At which biaxial strain in the (0001) plane does the isotopically pure lattice thermal conductivity at 300 K of Al2BP3 (P3m1) reach 39 W/(m K), within 1 W/(m K)? This is determined by calculations with PET-OMat-S in UPET 0.3.1. No settings other than -2.4, -1.6, -0.8 and 0 % were considered in the calculations.

The value obtained in the first run, at 0 %, is 29 W/(m K). The extreme setting used first gave too low a value. Consequently, only the settings on one side were left to be tried, and the run with -1.6 % followed, yielding 36 W/(m K). The last two runs, joined by a straight line, place the target at about -2.29 %. At -2.4 %, the nearest setting available, 39 W/(m K) is obtained. This value lies within the tolerance, so the search was concluded after three runs.